**Band gap of BeO (wurtzite) as a function of share of Be replaced by Mg**

We look for the share of Be replaced by Mg at which BeO (wurtzite) has a band gap of 6.592 eV. A deviation of up to 0.300 eV is accepted. Each run is an HSE06@PBE calculation with GPAW. Structure relaxation was done separately, with PBE. Runs are only possible at 0, 25, 50, 75 and 100 %.

Starting point: 100 %. This gives 4.988 eV. The opening run used one end of the settings. Its value is below what we want. Only the settings on one side can help now. With 50 %, the result is 6.013 eV.

A straight line through the last two points hits the target near 22 %. Running at 25 %, the closest setting, gives 7.282 eV. The search ends without a match. The target, 6.592 eV, falls between the results for the neighbouring settings 25 % and 50 %. Both miss it by more than the tolerance. 50 % comes closest, at 6.013 eV. Interpolating linearly gives about 39 %.